The aim here is to find the biaxial strain in its plane that gives C (single layer) a maximum zone-centre phonon frequency without LO shift of 1832.42 cm⁻¹, within 10.00 cm⁻¹. All runs use SCC-DFTB+LJ, in DFTB+ 25.1. Values can be obtained at -1.6, -0.8, 0, +0.8 and +1.6 %, but not in between.

A first run is made at 0 %. The result is 1778.52 cm⁻¹. The result is too low, but one run cannot show which way to move. A second run at -1.6 % gives 1894.98 cm⁻¹. By a linear estimate from the last two runs, the target lies at about -0.74 %. The next run is at -0.8 %, the closest setting. It gives 1836.54 cm⁻¹. That is within the tolerance, so no further run is needed.

The table below lists all runs in the order in which they were made.

| strain (%) | max. phonon at Γ, no LO shift (cm⁻¹) |
|---|---|
| 0 | 1778.52 |
| -1.6 | 1894.98 |
| -0.8 | 1836.54 |